Among 16 crystals of space group P6_3/mmc, I looked for one with an effective hole mass of 0.673 mₑ (within 0.050 mₑ), calculating the candidates one after another with r2SCAN in the unnamed plane-wave code. For each candidate, the minimum direct gap is known from previous calculations and is shown below.

| candidate | minimum direct gap (eV) |
|---|---|
| SrHfO3 | 4.307 |
| BaHfS3 | 0.476 |
| Zn2AlInO5 | 2.147 |
| LuAlO3 | 4.569 |
| AlBiO3 | 2.016 |
| SrZrO3 | 3.913 |
| GaInO3 | 2.460 |
| LiAlS2 | 2.845 |
| Hf2SN2 | 2.337 |
| ScInS2 | 1.614 |
| MgWN2 | 1.879 |
| ScAlO3 | 5.130 |
| NaTaO2 | 1.922 |
| LiNbO2 | 1.844 |
| AlInO3 | 3.353 |
| ScTlS2 | 1.984 |

The choice of candidates is guided by earlier results for crystals of space group P6_3/mmc, in which a larger minimum direct gap has mostly gone together with a larger effective hole mass.

First up is AlInO3, with a result of 1.485 mₑ. The result is too high, so a crystal whose minimum direct gap is smaller comes next. That is ScInS2 (1.614 eV), which gives 0.298 mₑ. A straight line through the last two results puts the target at a minimum direct gap of about 2.163 eV. Of the remaining candidates, Zn2AlInO5 comes closest at 2.147 eV, and it gives 1.314 mₑ. From a straight line through the last two points, the target should lie at a minimum direct gap of around 1.811 eV. LiNbO2, at 1.844 eV, is the closest of those left and gives 0.663 mₑ. This is the one we were after, which ends the search after four runs.